The aim is to find the pressure at which GaN (wurtzite) has a mean nearest-neighbour distance of 1.9348 Å, to within 0.0020 Å. Runs are made with PBEsol in VASP. The available settings are 0, 3, 6, 9 and 12 GPa. Runs at other values are not possible.

Run 1 is at 0 GPa. It gives 1.9450 Å. The value so far is too high. Since pressure usually brings the atoms closer together, the next setting should lie on the side that corrects this, so the next run uses 3 GPa. It gives 1.9351 Å. That is close enough to the target 1.9348 Å, and the search ends after two runs.